A minimum direct gap of 0.538 eV, within 0.004 eV, is targeted for Ba3PbO (Pm-3m) by varying the biaxial strain in the (001) plane. All runs were made in VASP with B3LYP. The structures used were not relaxed with the present method but had been relaxed earlier with PBEsol. It should be kept in mind that calculations are possible at -2.4, -1.6, -0.8 and 0 % and at no other settings.

At -1.6 %, a value of 0.549 eV is obtained. Because the value lies above the target and the direction is unknown after one run, a run at -2.4 % followed. It gives 0.562 eV. The linear estimate based on the last two points is about -0.92 %. Since -0.8 % is the nearest setting that can be used, it was run next and yields 0.536 eV. With this, the tolerance is satisfied and the search was stopped.